We searched among 8 platinum-doped crystals for one with a change in volume per atom of 0.963 %, within 0.070 %, calculating the change in volume per atom of one candidate at a time with GFN1-xTB in tblite 0.8.0.

From earlier calculations, the distance to the site's neighbours was available for all candidates, as shown here.

```
candidate	crystal structure	defect	mean distance to neighbours (Å)
Ag	P6_3/mmc	Pt-doped, cell of 36 atoms	2.972
Ru	hcp	Pt-doped, cell of 36 atoms	2.759
CoSi	P2_13	Pt-doped, cell of 32 atoms	2.663
Ti2CuS4	spinel	Pt-doped, cell of 28 atoms	2.519
Nb	bcc	Pt-doped, cell of 32 atoms	2.863
Ti	hcp	Pt-doped, cell of 36 atoms	2.931
Rh	fcc	Pt-doped, cell of 27 atoms	2.756
TiN	rock salt	Pt-doped, cell of 54 atoms	2.449
```

Earlier data on platinum-doped crystals showed a larger distance to the site's neighbours mostly paired with a smaller change in volume per atom. The next candidate was chosen with this in mind. We began with Pt-doped Ag and obtained -0.370 %. The last value fell short of the target, so Pt-doped Rh, with its smaller distance to the site's neighbours of 2.756 Å, was calculated next, giving 0.982 %. The value was close enough to 0.963 %, and the search stopped with this crystal.